# Finding the strain along [010] under uniaxial stress that gives FeNiB2 (Pmc2_1) the wanted density

The question is simple to state: what strain along [010] under uniaxial stress gives FeNiB2 (Pmc2_1) a density of 7.361 g/cm³, to within 0.004 g/cm³? Calculations with PBEsol in VASP provide the answer. I can only run the calculation at the following settings: -1.6, -0.8, 0, +0.8 and +1.6 %.

I begin at +1.6 %, which gives 7.321 g/cm³. My result is too low at this point. Since stretching a crystal usually lowers its density, the next setting should be +0.8 %. It gives 7.342 g/cm³.

If I draw a straight line through the last two results, it meets the target near +0.08 %. I run the closest available setting, 0 %, and obtain 7.363 g/cm³. The result is close enough to the target, so I end the search after three runs.

I collect every run described above in the following table, in the order in which they were made.

| strain (%) | density (g/cm³) |
|---|---|
| 1.6 | 7.321 |
| 0.8 | 7.342 |
| 0 | 7.363 |